For Co3IrMo4 (Pmm2), the question is which pressure gives a mean nearest-neighbour distance of 2.6084 Å, with a tolerance of 0.0010 Å. The runs use PET-OMat-S in UPET 0.3.1. Calculations are available only at 0, 2, 4 and 6 GPa.

At 0 GPa, the first calculation gives 2.6218 Å.

The value found up to this point is too high. Pressure usually brings the atoms closer together, so the search moves to 2 GPa, where the result is 2.6149 Å.

By a linear estimate from the last two runs, the target lies at about 3.9 GPa. The closest setting that can be used is 4 GPa, and it gives 2.6083 Å.

The target is reached within the tolerance, and the search finishes here.